How the strain along [111] under uniaxial stress is chosen to give BP (zinc blende) a wanted volume per atom

Here it is shown how the strain along [111] under uniaxial stress can be found at which the volume per atom of BP (zinc blende) equals 11.28 Å³ to within 0.01 Å³. Each run is a calculation with PBEsol in VASP 6.6.1. Calculations can be run only at the following settings: -3, -2, -1 and 0 %.

The first run is made at 0 %, and a value of 11.55 Å³ is obtained. The result obtained so far is too high. This can be corrected by using the fact that stretching a crystal usually gives it more volume. On that basis −2 % is chosen, giving 11.37 Å³. From the last two runs, a straight line gives about −3.0 % for the target. The closest available setting, −3 %, is chosen, and 11.28 Å³ is found. The required accuracy has been reached, and the search is finished with three runs.